**Search over strain along [010] under uniaxial stress for a prescribed mean nearest-neighbour distance of Ta3VN4O4 (Cm)**

At which strain along [010] under uniaxial stress does the mean nearest-neighbour distance of Ta3VN4O4 (Cm) come to 1.907 Å within 0.001 Å? This was determined from a series of SevenNet-l3i5+D3(BJ) calculations performed with SevenNet 0.13.0. Runs are available at -3, -1.5, 0, +1.5 and +3 % and at no other settings.

We began at 0 %, which yields 1.904 Å.
Because stretching a crystal usually moves its atoms apart, a result that is too low points towards +1.5 %. The calculation at that setting gives 1.907 Å.
This lies within the tolerance, and the search ends here.